### Screening crystals of space group Pm that contain nitrogen for a target band gap

This search covers 13 crystals of space group Pm that contain nitrogen. The target band gap is 4.1 eV, within 0.2 eV. Candidates are calculated one after the other with HSE06 in the unnamed plane-wave code. Before these calculations, the structures had been relaxed with PBEsol. The candidates, with their known mean atomic mass:

| candidate | mean atomic mass (u) |
|---|---|
| GaIn3SbN3 | 72.25 |
| HfSn2N4 | 67.42 |
| Al5In3N8 | 36.96 |
| Si3Ge3N8 | 29.59 |
| YSc4InN6 | 38.97 |
| Li2SeC2SN2 | 22.12 |
| Zr3Nb2Cr3N8 | 45.47 |
| Cu2SeC2SN2 | 36.27 |
| HfSi4GeN8 | 33.97 |
| GaIn3Sb2N2 | 85.71 |
| HfSi4PbN8 | 43.58 |
| Si2Ge3SnN8 | 36.06 |
| ZrHfSi4N8 | 35.29 |

Guide for the search: in earlier results for crystals of space group Pm that contain nitrogen, the band gap is mostly smaller where the mean atomic mass is higher. First candidate: Si3Ge3N8. Its band gap comes out at 4.8 eV. This is too high. The next choice is Al5In3N8, whose mean atomic mass is higher, at 36.96 u. It gives 2.8 eV. A linear estimate places the target near a mean atomic mass of 32.17 u. The next candidate is HfSi4GeN8 (33.97 u), the closest of those remaining, with a result of 4.2 eV. This is the crystal we were looking for. No further candidate is needed.